Screening crystals that contain nitrogen by band gap

Which of 10 crystals that contain nitrogen has a band gap of 3.303 eV, within 0.080 eV? We calculate the band gap one candidate at a time with LDA in Elk. The calculations start from structures already relaxed with PBE. We start from the known mean atomic mass of all candidates:

| candidate | structure | mean atomic mass (u) |
|---|---|---|
| ScInN2 | R-3m | 47 |
| Hf2NbN2 | R3m | 96 |
| ScN | rock salt | 29 |
| Nb3N2 | R-3m | 61 |
| AlN | P6_3/mmc | 20 |
| CsRbHf2Cu2N4 | I-42m | 76 |
| YSc4GaN6 | P2/m | 35 |
| SrCaNCl | R3m | 44 |
| ZrTaCN | P3m1 | 75 |
| TaNbN2 | P4/mmm | 75 |

For crystals that contain nitrogen, earlier results link a higher mean atomic mass mostly to a smaller band gap. We pick candidates with this in mind.

A first calculation for ZrTaCN yields 0.000 eV.

The value lies below the target, so the next candidate has a lower mean atomic mass: AlN at 20 u, giving 3.278 eV.

With this the target 3.303 eV is reached, and this crystal is our answer. The search uses two runs.